## Tuning the lattice thermal conductivity at 300 K of AlInAs2 (P-4m2) by biaxial strain in the (001) plane

For AlInAs2 (P-4m2), the biaxial strain in the (001) plane is sought at which the lattice thermal conductivity at 300 K equals 16.4 W/(m K) to within 0.2 W/(m K). The runs use PET-OMat-S+D3(BJ) in UPET 0.3.1. Calculations can be done at -3.6, -2.4, -1.2 and 0 % and at no other setting.

The first run, at 0 %, gives 20.4 W/(m K). A value that is too high at the outermost setting leaves a single direction open. The search therefore continues with -2.4 % and obtains 18.0 W/(m K). A straight line through the last two runs reaches the target at about -4.0 %. The nearest setting available is -3.6 %, which gives 16.3 W/(m K). The result lies close enough to 16.4 W/(m K), so the search stops after three runs.